You wanted to know what biaxial strain in the (0001) plane brings the minimum direct gap of Ga2SeS (P-6m2) to 3.010 eV, give or take 0.050 eV. I ran HSE06@PBE calculations in GPAW 26.7.0 to find out. The crystal structures themselves come from an earlier relaxation with r2SCAN+rVV10. We can run at -3.6, -2.4, -1.2 and 0 %, but not at anything in between or beyond those.

To begin with I did a run at 0 % and got 2.000 eV. The opening run took the setting at one limit of the range and fell short. Every remaining candidate therefore lay on one side, and -1.2 % came next, giving 2.324 eV. A straight line through the last two runs reaches the target at about -3.7 %. The nearest available setting is -3.6 %, which gave 3.016 eV. That falls within the tolerance, so no further runs were needed.

The table below gathers all of those runs, in the order they were made.

| strain (%) | minimum direct gap (eV) |
|---|---|
| 0 | 2.000 |
| -1.2 | 2.324 |
| -3.6 | 3.016 |